For FeCo9 (P-6m2), which pressure gives a maximum atomic spin moment of 2.373 μB, within 0.004 μB? I find out by running PBE calculations in VASP 6.6.1. You can choose among 0, 1.5, 3, 4.5 and 6 GPa, since these are the settings at which runs can be done.

The first calculation is at 0 GPa. It gives 2.389 μB. Because the first setting was already the last one available in its direction, a value that is too high leaves me with one side to search. I pick 3 GPa and obtain 2.349 μB. The linear estimate from the last two runs is about 1.2 GPa. I use 1.5 GPa, the nearest available setting, which gives 2.370 μB. This is within the tolerance of the target, so I stop here after three runs.